Effect of pressure on the volume per atom of IrO2 (rutile)

The aim is to find the pressure at which the volume per atom of IrO2 (rutile) reaches 10.56 Å³, within 0.02 Å³. This is determined by calculations with PET-MAD-S 1.6 in UPET 0.3.1. Calculations can be carried out only at the following settings: 0, 2, 4 and 8 GPa.

A first calculation at 0 GPa gives a value of 10.64 Å³.

At this stage the result was too high. It is known that pressure lowers the volume per atom. Accordingly, the search moved to 2 GPa, where the calculated value was 10.56 Å³.

This result lies within the tolerance, and the search ended.